Tuning the band gap of MgCN2 (R-3m) by share of Mg replaced by Zn

The band gap of MgCN2 (R-3m) is to be brought to 2.31 eV, within 0.08 eV, by choosing the share of Mg replaced by Zn. The calculations use VASP 6.6.1 with LDA. All structures used here had first been relaxed with r2SCAN. Calculations can be done at 0, 33.3, 66.7 and 100 % and at no other setting.

The first value, obtained at 33.3 %, is 2.84 eV. This is too high, and one run does not show which way to go, so a second run is made at 66.7 %. It gives 2.31 eV. This agrees with 2.31 eV to within the tolerance, and the search is complete.